**Searching crystals that contain tellurium for a target effective electron mass**

The question is which of 12 crystals that contain tellurium has an effective electron mass of 0.19 mₑ, within 0.01 mₑ. The effective electron mass is calculated with WC in GPAW, one candidate at a time. The crystal structures had been relaxed beforehand with r2SCAN. Values of the minimum direct gap, known from earlier calculations, are given for each candidate in the table below.

| candidate | minimum direct gap (eV) |
|---|---|
| Cd2Pb2Te3Se (P3m1) | 1.2 |
| Zn4Te3Se (P-4m2) | 1.0 |
| Cd4Te3Se (Pmm2) | 0.4 |
| InCu2BTe4 (I-4) | 0.6 |
| KTeCN (Pbcm) | 2.9 |
| Mg4Te3Se (P-4m2) | 2.1 |
| CdPbTeSe (P3m1) | 1.1 |
| CsAu3Te2 (P-3m1) | 2.3 |
| Zn3Te2Se (Imm2) | 1.0 |
| Ca4Te3Se (P-4m2) | 2.4 |
| ZnPbTeSe (P3m1) | 0.9 |
| AlGaAg2Te4 (I-4) | 0.6 |

Earlier results for crystals that contain tellurium show that those with a larger minimum direct gap mostly have a larger effective electron mass, and this guides the choice of candidates.

Calculation starts with CsAu3Te2, whose effective electron mass comes out at 0.30 mₑ. Since the result exceeds the target, the next choice is Mg4Te3Se, whose minimum direct gap of 2.1 eV is smaller. It yields 0.19 mₑ. The search therefore ends here, with this crystal as the one sought.